The task is to find, among 14 crystals that contain arsenic, one whose maximum zone-centre phonon frequency without LO shift is 411.3 cm⁻¹, within 20.0 cm⁻¹. I calculate candidates one by one with GFN1-xTB in tblite 0.8.0.

Here is the known mean atomic mass of every candidate.

```
candidate    structure  mean atomic mass (u)
B4AsP3           I-42m                    26
In6AsP5           Pmm2                    77
AlGa2As2P           Pm                    58
AlGa7Sb2As6         R3                    76
In4SbAs2P           Cm                    95
In3BAs2P2           Cm                    71
GaB3AsN3          Pmm2                    27
Al6As5N           P3m1                    46
Ga4SbAsP2         Pmm2                    67
Ga4SbAs2P        I-42m                    73
Ga2AsP              C2                    61
B5SbAs2P2        I-4m2                    39
Ga2InAs2P        I-4m2                    73
Ga4SbAs2P         Amm2                    73
```

For crystals that contain arsenic, earlier results show the maximum zone-centre phonon frequency without LO shift mostly falling as the mean atomic mass rises. I use this to pick the next candidate.

Ga4SbAsP2 goes first, at 310.8 cm⁻¹.

Too low, so I move to a lower mean atomic mass. Ga2AsP has 61 u and comes out at 318.8 cm⁻¹.

That is too low, so I take a crystal with a lower mean atomic mass next: AlGa2As2P, whose mean atomic mass is 58 u. It gives 364.7 cm⁻¹.

Since the result lies below the target, I pick Al6As5N, whose mean atomic mass is lower at 46 u. It gives 555.5 cm⁻¹.

I have no untried candidate left in the range that matters. The data and the search rule put the mean atomic mass of the wanted crystal between 46 u and 58 u, yet every remaining crystal lies outside that window. AlGa2As2P comes closest with 364.7 cm⁻¹.